Calculations with PBE+D3 in SIESTA are used to find the strain along [0001] under uniaxial stress that gives Zn5SeS4 (R3m) a band gap of 1.892 eV, with a tolerance of 0.010 eV. All structures used here had previously been relaxed with PBEsol. Runs are available at -2, -1, 0, +1 and +2 % and at no intermediate or further settings.

The run at 0 % is the first and gives 1.966 eV.

The result is too high. A second run at +1 % is needed to see the direction of the change and gives 1.887 eV.

Since this is close enough to 1.892 eV, the search is complete.

The interpolated setting that gives exactly 1.892 eV is about +0.94 %.